### Volume per atom of Ba2CaIrO6 (Fm-3m) as a function of strain along [001] under uniaxial stress

At which strain along [001] under uniaxial stress does the volume per atom of Ba2CaIrO6 (Fm-3m) reach 15.150 Å³, within 0.010 Å³? Calculations with PBE in Quantum ESPRESSO 7.5 answer this. Values are available at 0, +0.8, +1.6 and +2.4 %. Other settings have no entries.

We start at 0 %. This gives 15.078 Å³. So far the result is too low. We know that stretching a crystal usually gives it more volume. This points to +1.6 %, which gives 15.216 Å³.

A linear estimate places the target at about +0.83 %. So the next run is at +0.8 %, which gives 15.147 Å³. This is close enough to 15.150 Å³. The search is complete.